We sought, among 9 crystals with the rock-salt structure, a crystal with a lattice parameter a of 4.22 Å to within 0.06 Å. Candidates were calculated one after another with rSCAN using GPAW 26.7.0. The known values of the mean atomic mass for the candidates are given in the following table.

| candidate | mean atomic mass (u) |
|---|---|
| InSb | 118 |
| RbH | 43 |
| InN | 64 |
| TiN | 31 |
| InP | 73 |
| LaAs | 107 |
| LaBi | 174 |
| ZnTe | 96 |
| InAs | 95 |

Earlier results for crystals with the rock-salt structure show that those with a higher mean atomic mass mostly have a larger lattice parameter a. This trend was used to guide the choice among the candidates.

The calculation for InAs, taken first, gives 5.68 Å. The value lies above the target. The next candidate, RbH, has a lower mean atomic mass of 43 u and gives 5.98 Å. The result for RbH runs counter to the rule of thumb, and the mean atomic mass therefore cannot be the only consideration. Since the result is too high, TiN, whose mean atomic mass is lower at 31 u, was calculated next, giving 4.23 Å. This crystal thus satisfies the target of 4.22 Å within the tolerance and is the one sought.